A step-by-step screen of crystals that contain niobium for a wanted bulk modulus

The task is to pick out, from 10 crystals that contain niobium, one that has a bulk modulus of 265 GPa within 4 GPa. We calculate the bulk modulus for a single candidate at a time with PET-OMat-S, run in UPET.

The table below lists the formation energy of all candidates, taken from calculations done earlier.

| candidate | formation energy (eV/atom) |
|---|---|
| Hf3TiNb2N6 (P-3m1) | -1.5317 |
| NbCrWSi6 (I4mm) | -0.3591 |
| TaNbCN (P-6) | -0.6966 |
| Ta4Nb2CN5 (Pm) | -1.0164 |
| TaNbN2 (C2) | -1.1246 |
| Nb15In (Pm-3m) | 0.0066 |
| TiNb2N3 (P2/m) | -1.1955 |
| NbRuN2 (P2/m) | -0.1831 |
| TaNbMoP3 (P3m1) | -0.8452 |
| TaNbVN3 (P-6) | -1.0167 |

Earlier work on crystals that contain niobium shows a trend that helps here, since a higher formation energy tends to come with a lower bulk modulus. Following this trend, we can pick the next candidate more sensibly.

We begin with TaNbMoP3, whose bulk modulus comes out as 195 GPa.

Since the result is too low, the next candidate should have a lower formation energy. Hf3TiNb2N6, at -1.5317 eV/atom, gives 265 GPa.

So this is the crystal we were looking for, with a result close enough to 265 GPa. The search took two runs.